The aim is to find the strain along [0001] under uniaxial stress at which the minimum direct gap of ZnTe (P6_422) reaches 0.523 eV, within 0.009 eV. This is determined by calculations with PBEsol in the unnamed code. Only the settings 0, +0.75, +1.5 and +2.25 % can be used for the runs.

The first run, at 0 %, gave 0.459 eV. A value that was too low was obtained with the first run, which used an extreme setting. Settings on one side only are left to be tried. +1.5 % was run next and yielded 0.580 eV. From a straight line through the last two points, the target is expected at approximately +0.79 %, so the nearest available setting, +0.75 %, was used next, giving 0.520 eV. The required value of 0.523 eV is reproduced within the tolerance. No further settings were tried.